How the biaxial strain in the (0001) plane can be chosen to give ZrSnSe3S (P3m1) a required minimum direct gap

In this example we ask at which biaxial strain in the (0001) plane the minimum direct gap of ZrSnSe3S (P3m1) reaches 1.38 eV, within 0.01 eV. We answer the question with calculations using r2SCAN+rVV10 in VASP. It should be kept in mind that runs are possible at -2.4, -1.2, 0, +1.2 and +2.4 % and at no other settings.

To begin with, we try +1.2 %, and the result is 1.34 eV.
This is too low. Since a single run does not tell us in which direction to go, we make a second run at 0 %, which gives 1.28 eV.
A linear estimate from the last two runs places the target near +2.0 %. The closest setting we can use is +2.4 %, and there the result is 1.38 eV.
This is within the tolerance of the target, so the search ends here after three runs.